Using PET-OMat-S in UPET 0.3.1, I searched for the pressure at which In2CoCu (P-6m2) has a mean nearest-neighbour distance of 2.66 Å, within 0.01 Å. Runs were only possible at 0, 3, 6, 9 and 12 GPa, so the answer is limited to those points.

The first run, at 0 GPa, gives 2.71 Å. The value so far is too high. Since pressure usually brings the atoms closer together, the next setting to try is 3 GPa, which gave 2.68 Å. The last two results, joined by a straight line, hit the target at roughly 5.0 GPa. So next is 6 GPa, giving 2.66 Å. Close enough: the result is within tolerance, and three runs were needed in total.